# Crystals with the wurtzite structure that contain nitrogen selected by their formation energy

Using PET-OMat-S in UPET, we calculate the formation energy of 10 crystals with the wurtzite structure that contain nitrogen one at a time until one reaches -1.21 eV/atom, within 0.05 eV/atom.

For each candidate, the table below lists the mean nearest-neighbour distance obtained in earlier calculations.

```
candidate  mean nearest-neighbour distance (Å)
InN                                     2.1844
NbN                                     1.9955
WN                                      2.0166
HfN                                     2.1093
BN                                      1.5661
GaN                                     1.9672
MoN                                     1.9812
TaN                                     1.9864
AlN                                     1.9019
VN                                      1.8906
```

Within crystals with the wurtzite structure that contain nitrogen, earlier results link a larger mean nearest-neighbour distance to a higher formation energy in most cases, which offers a guide for the search.

Starting with MoN, we obtain a formation energy of -0.27 eV/atom.

As the value is too high, the next candidate should have a smaller mean nearest-neighbour distance. For BN, with 1.5661 Å, the calculation gives -1.24 eV/atom.

That crystal meets the target within the tolerance, so the search concludes here, having taken two runs.